A change in volume per atom to order: choosing from bismuth-doped crystals

My aim was a crystal with a change in volume per atom of 1.5 %, within 0.1 %, chosen from 12 bismuth-doped crystals. I calculated each candidate's change in volume per atom in turn with PBEsol in the unnamed code. The table below lists the distance to the site's neighbours for every candidate, taken from earlier calculations.

| candidate | crystal structure | defect | mean distance to neighbours (Å) |
|---|---|---|---|
| Mg2Cd3Te3Se2 | Cm | Bi-doped, cell of 30 atoms | 2.8318 |
| Ta2NbN3 | P3 | Bi-doped, cell of 36 atoms | 2.2767 |
| WO3 | P2_1/c | Bi-doped, cell of 32 atoms | 2.0739 |
| TaNb5N6 | Cm | Bi-doped, cell of 36 atoms | 2.4033 |
| Ba3Ti2TaO9 | Cmmm | Bi-doped, cell of 30 atoms | 2.2673 |
| MgCu3Se2S2 | P3m1 | Bi-doped, cell of 32 atoms | 2.6351 |
| SiGe | zinc blende | Bi-doped, cell of 54 atoms | 2.6770 |
| CsGeBr3 | R3m | Bi-doped, cell of 35 atoms | 2.8510 |
| MgSe | zinc blende | Bi-doped, cell of 54 atoms | 2.8038 |
| Pb4TeSe3 | Cmmm | Bi-doped, cell of 32 atoms | 3.1378 |
| Cu2ZnSnS4 | I-42m | Bi-doped, cell of 32 atoms | 2.6747 |
| Hg4TeS3 | P-43m | Bi-doped, cell of 32 atoms | 2.7607 |

Among bismuth-doped crystals, earlier results suggest that a larger distance to the site's neighbours mostly goes with a smaller change in volume per atom. That gave me a way to choose. I began with Bi-doped Ta2NbN3 and got 1.7 %. The result is above the target, so I picked Bi-doped TaNb5N6, whose distance to the site's neighbours is larger at 2.4033 Å. It gives 2.6 %. The result for Bi-doped TaNb5N6 moved away from the target, against the rule of thumb, so the distance to the site's neighbours is not all that counts. I carried on with the search. Since the value is too high, I chose Bi-doped MgCu3Se2S2, with a distance to the site's neighbours of 2.6351 Å, which is larger. The result is 2.0 %. Fitting a straight line to the last two results suggests a distance to the site's neighbours of about 2.8283 Å. The nearest remaining candidate, Bi-doped Mg2Cd3Te3Se2 with 2.8318 Å, gives 0.3 %. The linear estimate from the last two results is a distance to the site's neighbours of about 2.6930 Å. Bi-doped SiGe, with 2.6770 Å, is nearest among those left and gives 1.5 %. This is the crystal I was looking for, and the search ends after five runs.